### A screen of crystals that contain molybdenum for a chosen formation energy

Which of 13 crystals that contain molybdenum has a formation energy of −0.780 eV/atom, within 0.020 eV/atom? To answer this, we run PBE+D3(BJ) calculations in GPAW 26.7.0, one candidate at a time.

Earlier calculations give the mean nearest-neighbour distance of each candidate, as listed below.

| candidate | structure | mean nearest-neighbour distance (Å) |
|---|---|---|
| TiMo2Se3S3 | P3m1 | 2.45 |
| WMo3Se7S | P3m1 | 2.51 |
| ReMoS4 | P-6m2 | 2.40 |
| WMoSeS3 | Pm | 2.42 |
| ReMo2SeS5 | P3m1 | 2.41 |
| W3MoSe4S4 | Pm | 2.45 |
| ReMoTe4 | P-6m2 | 2.70 |
| TiMoS4 | Pm | 2.40 |
| ReMo3SeS7 | P3m1 | 2.41 |
| WMoSe2S2 | Cm | 2.44 |
| ReMoSe2S2 | P3m1 | 2.44 |
| W3MoSe4S4 | P3m1 | 2.46 |
| MoPBr | P6_3mc | 2.49 |

Earlier results for crystals that contain molybdenum show that those with a larger mean nearest-neighbour distance mostly have a higher formation energy. I use this to guide the choice.

1. The first candidate is TiMo2Se3S3, and its formation energy is −0.937 eV/atom.
2. With the result below the target, we turn to a larger mean nearest-neighbour distance. The candidate MoPBr has a mean nearest-neighbour distance of 2.49 Å and gives −0.316 eV/atom.
3. Drawing a straight line through the last two points, we find the target at a mean nearest-neighbour distance of roughly 2.46 Å. We choose W3MoSe4S4 (P3m1), whose mean nearest-neighbour distance of 2.46 Å lies closest, and obtain −0.776 eV/atom.

At −0.776 eV/atom, W3MoSe4S4 (P3m1) matches the target of −0.780 eV/atom within the tolerance. In all, we make three runs.